This example shows how to search for the biaxial strain in its plane that brings the film height of ZrHf3TeSe7 (single layer) to 3.342 Å, within 0.020 Å. Each run is a PET-OMat-S calculation in UPET 0.3.1. You cannot pick any setting you like, though. A run can be carried out at 0, +1.2, +2.4 and +4.8 % only.

We begin at 0 %, which gives 3.498 Å. Our first run sat at one end of the range of settings, and the value it gave was too high. The only way forward is towards the other end, so we try +2.4 % next and obtain 3.394 Å. That step was in the right direction but fell short, so we continue to +4.8 %, which gives 3.296 Å. So no available setting is close enough. The target of 3.342 Å lies between the results of the neighbouring settings +2.4 % and +4.8 %, both outside the tolerance. We report +4.8 % as the closest, with 3.296 Å, and note that a straight line between the two results reaches the target at about +3.7 %.